The question is which of 11 crystals of three elements reaches an elastic constant C12 of 199 GPa within 6 GPa. Calculations with PET-OMat-S in UPET 0.3.1 address one candidate at a time.

Volume per atom from earlier calculations, by candidate:

| candidate | structure | volume per atom (Å³) |
|---|---|---|
| ZnFe2Co | P4/mmm | 12.0 |
| KAlSi | half-Heusler | 25.8 |
| TiPtSi4 | R-3m | 16.2 |
| Rh2WMo | P4/mmm | 14.9 |
| Fe5NiTe6 | P-3m1 | 18.3 |
| In2Cu3Ag | P3m1 | 17.4 |
| TaVC2 | R3m | 12.8 |
| LiMgPd2 | Heusler | 14.9 |
| K4CuP2 | R-3m | 34.0 |
| ZnNi4Pb | P-6m2 | 13.5 |
| TiIrO3 | R3c | 11.0 |

Guide for the choice: in earlier results on crystals of three elements, those with a larger volume per atom mostly had a lower elastic constant C12. Starting with In2Cu3Ag, the calculation gives 111 GPa. That is too low. Next comes a crystal with a smaller volume per atom: TiIrO3, at 11.0 Å³. It gives 199 GPa. With a target of 199 GPa, this crystal meets the criterion, and no further crystals are needed.